Here we search 11 crystals that contain boron for a density of 6.39 g/cm³, allowing 0.20 g/cm³ either way. Every calculation is a PBE run in VASP 6.6.1, made for one candidate before moving on. For every candidate the mean atomic mass is known beforehand, as listed here.

| candidate | structure | mean atomic mass (u) |
|---|---|---|
| Na3GeBH2 | P-62m | 22.06 |
| PdB3 | Fm-3m | 34.71 |
| BeB | Pm | 9.91 |
| Pr2B | Cmcm | 97.54 |
| B3N | ReO3 type | 11.61 |
| B3N | R3m | 11.61 |
| Si6B | Fm-3m | 25.62 |
| B2Se | Pmna | 33.53 |
| RuMoB4 | P6/mmm | 40.04 |
| GaB2As3 | P4mm | 52.68 |
| Ga4BAs3 | P-43m | 64.31 |

Among crystals that contain boron, a higher mean atomic mass has mostly gone with a higher density in earlier results, and this guides which candidate to try.

The first candidate is B2Se, whose density comes out at 4.69 g/cm³. Since the value is too low, we choose GaB2As3, with a higher mean atomic mass of 52.68 u, and obtain 4.90 g/cm³. To bring the value up, we move to Ga4BAs3, whose mean atomic mass of 64.31 u is higher. Its result is 5.03 g/cm³. That is too low, so we turn to a crystal with a higher mean atomic mass: Pr2B, whose mean atomic mass is 97.54 u. It gives 6.33 g/cm³. That matches the target of 6.39 g/cm³, so this crystal is the one sought.